## Choosing the biaxial strain in the (001) plane for a target Fermi velocity in CrWN2 (Pmm2)

This section looks for the biaxial strain in the (001) plane that brings the Fermi velocity of CrWN2 (Pmm2) to 3.327 ×10⁵ m/s within 0.009 ×10⁵ m/s. Each run is a PBEsol calculation in SIESTA 5.4.2. All structures used here were first relaxed with r2SCAN. Runs can only be done at the following settings: -1.6, -0.8, 0, +0.8 and +1.6 %.

The first setting is 0 %, which gives 3.381 ×10⁵ m/s. That is too high. One run does not tell us which way to go, so we make a second run at +0.8 %, which gives 3.351 ×10⁵ m/s. Drawing a straight line through the last two results, the target lies near +1.44 %. The nearest available setting, +1.6 %, gives 3.308 ×10⁵ m/s. The search ends without a match. The results for +0.8 % and +1.6 %, which sit next to each other, bracket the target of 3.327 ×10⁵ m/s, yet both miss it by more than the tolerance. +1.6 % is closer, at 3.308 ×10⁵ m/s, and a linear estimate puts the target at about +1.25 %.